## A search over share of S replaced by Te for a given transverse speed of sound in Li3NbS4 (P-43m)

The aim here is a transverse speed of sound of 1.8 km/s for Li3NbS4 (P-43m), accurate to 0.1 km/s, and the setting to vary is the share of S replaced by Te. All runs use PET-OMAD-S in UPET. We should keep in mind that runs can only be made at the following settings: 0, 25, 50 and 75 %.

We begin at 25 % and obtain 1.5 km/s. That is too low, and from one run we cannot tell which way to go. So we try 75 % as well, which gives 1.1 km/s. The last step went the wrong way, so we try 0 %, on the other side. This gives 1.8 km/s. This result is within the tolerance, so the search is finished.

Set out in sequence, the runs just described are as follows.

```
share replaced (%)  transverse speed of sound (km/s)
25                                               1.5
75                                               1.1
0                                                1.8
```